### The effective electron mass of crystals of space group P-4m2: finding a suitable crystal

Which of 8 crystals of space group P-4m2 has an effective electron mass of 0.419 mₑ, within 0.030 mₑ? To answer this, we calculate the effective electron mass of one candidate after another with PBE in GPAW.

The table below lists the band gap of the candidates, as obtained in earlier calculations.

| candidate | band gap (eV) |
|---|---|
| Cs2Sr2Br3Cl3 | 4.506 |
| B2PN | 0.472 |
| ZrHfN2F2 | 3.360 |
| Al4BiSb3 | 0.787 |
| Hf4Si2GeSnO16 | 3.545 |
| BaNa2Sr3Li2H12 | 1.655 |
| AlBAs2 | 0.608 |
| Ga2AsP | 0.750 |

For crystals of space group P-4m2, earlier results indicate that the effective electron mass is mostly larger where the band gap is larger. The choice of candidate is guided accordingly.

The first candidate is ZrHfN2F2. Its effective electron mass comes out as 1.283 mₑ.

Too high a value calls for a smaller band gap. The next candidate is B2PN, at 0.472 eV, and it yields 0.290 mₑ.

Joining the last two results by a straight line, we expect the target at a band gap of roughly 0.847 eV. Among the candidates left, Al4BiSb3 (0.787 eV) is nearest, and its result is 0.050 mₑ.

The rule of thumb fails for Al4BiSb3, whose result lies further from the target. Other factors besides the band gap must play a part. We continue the search. As the result is too low, we proceed to BaNa2Sr3Li2H12, whose band gap of 1.655 eV is larger. The calculation gives 0.408 mₑ.

This meets the requirement, and the search is complete after four runs.